For ZrHf2TiO8 (C2/m), the biaxial strain in the (001) plane giving a density of 7.212 g/cm³ within 0.004 g/cm³ is located by calculations with HSE06 in VASP. Calculations are available only at the following settings: 0, +0.5, +1 and +1.5 %.

A first calculation at 0 % gives 7.239 g/cm³.
It is known that stretching a crystal usually lowers its density. As the value was too high, the search moved to +0.5 %, and the result was 7.210 g/cm³.
The result agrees with the target of 7.212 g/cm³ within the tolerance, so no further runs were made.